Exercise: which of 11 crystals of space group I4_1md has an elastic constant C12 of 37.6 GPa, within 7.0 GPa? The elastic constant C12 is calculated with PET-OMAD-S in UPET, one candidate at a time. From earlier calculations, each candidate has a known mean nearest-neighbour distance. The table gives them.

\begin{tabular}{lr}
\hline
candidate & mean nearest-neighbour distance (Å) \\
\hline
SrPdTe & 2.878 \\
NbP & 2.519 \\
MoAs & 2.536 \\
TiAlGa & 2.672 \\
TaP & 2.510 \\
WAs & 2.544 \\
TaAs & 2.596 \\
LaAlGe & 2.731 \\
WP & 2.445 \\
CaPdTe & 2.798 \\
TaN & 2.213 \\
\hline
\end{tabular}

Among crystals of space group I4_1md, a larger mean nearest-neighbour distance mostly goes with a lower elastic constant C12. This is known from earlier results, and it guides our choice.

The search begins with TiAlGa, which gives 71.9 GPa. Too high. We move to a larger mean nearest-neighbour distance and choose LaAlGe (2.731 Å). This gives 50.2 GPa. A straight line through the last two results puts the target at a mean nearest-neighbour distance of about 2.765 Å. Of the crystals left, CaPdTe comes nearest, with 2.798 Å. It gives 38.3 GPa. This crystal meets the target of 37.6 GPa. We stop after three runs.